# Target density for NbMoN2 (P-3m1): search over biaxial strain in the (0001) plane

Task: find the biaxial strain in the (0001) plane at which the density of NbMoN2 (P-3m1) reaches 8.51 g/cm³, within 0.02 g/cm³. Each run calculates the density with PET-MAD-S 1.6 in UPET 0.3.1. Only the settings -2, -1, 0, +1 and +2 % are available for runs.

The search starts at -2 % with a result of 8.89 g/cm³. With the value too high, the search moves toward -1 % because stretching a crystal usually lowers its density. That run gives 8.76 g/cm³. Drawing a straight line through the last two runs puts the target at about +0.9 %. The run at +1 %, nearest to it, gives 8.52 g/cm³. This meets the target 8.51 g/cm³ within the tolerance. The search ends here, after three runs.